Selection among crystals of space group P3m1 by minimum direct gap

Which of 11 crystals of space group P3m1 has a minimum direct gap of 4.3 eV, within 0.1 eV, is determined by calculating the minimum direct gap of one candidate at a time with HSE06 in VASP 6.6.1. Structural relaxation preceded the calculations and was carried out with PBEsol.

The following table lists the mean atomic mass, already known, for each candidate.

<table>
<tr><th>candidate</th><th>mean atomic mass (u)</th></tr>
<tr><td>HgPbS2</td><td>118.0</td></tr>
<tr><td>Mg2SeS</td><td>39.9</td></tr>
<tr><td>LaYAl2O6</td><td>37.8</td></tr>
<tr><td>AlIn5N6</td><td>57.1</td></tr>
<tr><td>CdPbS2</td><td>95.9</td></tr>
<tr><td>Zn2CdTeS2</td><td>72.5</td></tr>
<tr><td>Zn6TeSe4S</td><td>72.3</td></tr>
<tr><td>Ga2InSb2As</td><td>95.5</td></tr>
<tr><td>GeSn2Te2S</td><td>99.6</td></tr>
<tr><td>YScGaN3</td><td>40.9</td></tr>
<tr><td>MgHg2SeS2</td><td>94.8</td></tr>
</table>

Earlier results show that for crystals of space group P3m1 the minimum direct gap is mostly smaller when the mean atomic mass is higher. The choice of candidates follows this trend.

GeSn2Te2S is calculated first. Its minimum direct gap is 0.3 eV. Since the value falls short of the target, the search moves to a lower mean atomic mass and takes LaYAl2O6 (37.8 u). Its result is 4.3 eV. The value is within the tolerance of the target, so this is the crystal that was looked for, and two runs were needed.